This entry determines, by MACE-MPA-0 calculations in MACE 0.3.16, the strain along [001] under uniaxial stress at which Fe2Co3Pt3 (P-4m2) attains a uniaxial stress of 4.4 GPa within 0.4 GPa. The available settings are limited to -2.4, -1.2, +1.2 and +2.4 %. No other settings can be run.

I start at +1.2 % and obtain 2.2 GPa. I next try +2.4 %, because the current value is too low and more stretching needs more tensile stress. The run gives 4.6 GPa. The result falls inside the tolerance, and I stop the search at this point.